Among 11 crystals of space group Im-3, one with a maximum atomic spin moment of 1.77 μB, within 0.20 μB, was searched for by calculating candidates one by one with PBE+U in VASP. Values of the volume per atom from earlier calculations are available for all candidates and are collected in the table below.

| candidate | volume per atom (Å³) |
|---|---|
| Zn3Cr4CdO12 | 10.2 |
| MgCr3Ni4O12 | 9.8 |
| CaMn4Cu3O12 | 10.1 |
| YFe4Co3O12 | 10.4 |
| LaCo4Ni3O12 | 9.8 |
| Gd12Mn6Sn | 25.8 |
| Gd12Fe6Sn | 25.5 |
| CaMn3Ge4O12 | 10.4 |
| SrMn4Cu3O12 | 10.3 |
| BaMn4Cu3O12 | 10.6 |
| Cr7CdO12 | 10.4 |

Guided by earlier results for crystals of space group Im-3, candidates were chosen on the basis that a larger volume per atom mostly goes with a larger maximum atomic spin moment among them.

Starting with Gd12Mn6Sn, we obtain a maximum atomic spin moment of 7.09 μB.

With the value above the target, we turned to LaCo4Ni3O12, whose volume per atom is smaller at 9.8 Å³, giving 1.77 μB.

Since its value matches the target of 1.77 μB within the tolerance, this crystal is the one that was looked for.